We want to find the pressure at which Hf3TiO8 (P-4m2) has a minimum direct gap of 2.30 eV, give or take 0.01 eV. To get there we run PBE calculations in CP2K. Keep in mind that runs are possible only at 0, 4, 8, 12 and 16 GPa, and at no other setting.

At 16 GPa, our first calculation comes out at 2.38 eV.
Since the first run sat at one end of the range and its value was already too high, there is only one direction left to go. So we move to 8 GPa, which gives 2.33 eV.
A straight line through the two most recent points crosses the target at about 3.2 GPa. Running at the nearest setting, 4 GPa, gives 2.30 eV.
This is close enough to 2.30 eV, and we can stop after three runs.

Here are all the runs described above, in the order they were made.

| pressure (GPa) | minimum direct gap (eV) |
|---|---|
| 16 | 2.38 |
| 8 | 2.33 |
| 4 | 2.30 |